Task: find the share of S replaced by Se at which the entropy at 298 K of FeS2 (Pnnm) reaches 18.84 J/(K·mol of atoms), within 0.40 J/(K·mol of atoms). Calculations use PBEsol in VASP. We can run at 0, 25, 50, 75 and 100 % and at no other setting.

First run, at 75 %: 23.44 J/(K·mol of atoms). Too high. The direction is not yet known. A probe at 50 % gives 21.21 J/(K·mol of atoms). The last two points, joined by a straight line, hit the target near 23 %. Next run: 25 %. Result: 19.12 J/(K·mol of atoms). This falls within the tolerance, and the search is done.